### Screening films that contain gallium for a target band gap

Here we search for a band gap of 1.42 eV, within 0.09 eV, among 9 films that contain gallium. Candidates are calculated one at a time with r2SCAN in VASP. We start from the mean nearest-neighbour distance of each candidate, which earlier calculations provide. The values are collected below.

```
candidate            crystal structure    film  mean nearest-neighbour distance (Å)
AlGa2As3(010)                   Cmc2_1   3.5 Å                               2.3950
Al2GaSb2As(100)                   Imm2   4.3 Å                               2.4794
Ga3In2SbAs4(11-20)                 R3m   8.4 Å                               2.4972
AlGa2In2P5(11-20)                  R3m   4.0 Å                               2.3449
GaIn2Te2Se(11-20)                 P3m1   4.2 Å                               2.7403
GaAs(0001)                        R-3m  20.0 Å                               2.4640
Ga2In3Sb2As3(11-20)                R3m   6.5 Å                               2.5862
Al2GaSb3(11-20)                   P3m1   6.5 Å                               2.6594
AlGaIn3P5(11-20)                   R3m   4.0 Å                               2.3702
```

Earlier results for films that contain gallium show that those with a larger mean nearest-neighbour distance mostly have a smaller band gap. We use this to guide the choice.

We start with Al2GaSb3(11-20). Its band gap is 0.27 eV. That is too low, so the next candidate should have a smaller mean nearest-neighbour distance: Ga3In2SbAs4(11-20), with 2.4972 Å. It gives 1.27 eV. From a linear estimate based on the last two runs, the target should lie at a mean nearest-neighbour distance near 2.4729 Å. The closest candidate left is Al2GaSb2As(100), with 2.4794 Å. Its result is 1.81 eV. The search ends here without a hit. The rule that guided it, combined with what we computed, points to a mean nearest-neighbour distance somewhere from 2.4794 Å to 2.4972 Å. There is no untried candidate in that interval, so we stop. For the record, the closest result was the one for Ga3In2SbAs4(11-20), at 1.27 eV.